**Searching crystals of space group R3m that contain nitrogen for a wanted density**

The question was which of these 14 crystals of space group R3m that contain nitrogen has a density of 5.914 g/cm³, give or take 0.100 g/cm³. I ran the candidates one by one with LDA in CP2K 2026.2. For guidance I used the mean atomic mass, which is known for all of them:

\begin{tabular}{lr}
\hline
candidate & mean atomic mass (u) \\
\hline
Ga4InSbN4 & 57.15 \\
B2PN & 16.65 \\
Al2In2BN5 & 36.44 \\
YSc3AlN5 & 32.08 \\
Ga2PN & 46.11 \\
Sc3GaInN5 & 38.94 \\
Al3In2P4N & 44.85 \\
Al3GaInN5 & 33.55 \\
CrCuIN & 64.11 \\
Al2PN & 24.74 \\
Y3AlInN5 & 47.86 \\
In2PN & 68.66 \\
In2SbN & 91.35 \\
MgSiN2 & 20.10 \\
\hline
\end{tabular}

The choice follows a trend seen for crystals of space group R3m that contain nitrogen: where the mean atomic mass is higher, the density is mostly higher too.

I started with CrCuIN, which gave 6.365 g/cm³. The value was too high, so the next candidate needed a lower mean atomic mass. Ga4InSbN4 has 57.15 u. Its result was 6.378 g/cm³. That didn't follow the rule. The result for Ga4InSbN4 moved away from the target, so more than mean atomic mass matters here. I kept going. Since the last result was too high, a candidate with a lower mean atomic mass was taken. For Y3AlInN5 (47.86 u), 6.379 g/cm³ was obtained. With Y3AlInN5 the result moved the wrong way. So mean atomic mass isn't the only factor. I continued from there. With the result above the target, the search moved to Sc3GaInN5, whose mean atomic mass is lower at 38.94 u, and obtained 5.957 g/cm³. This one fits, so I stopped here.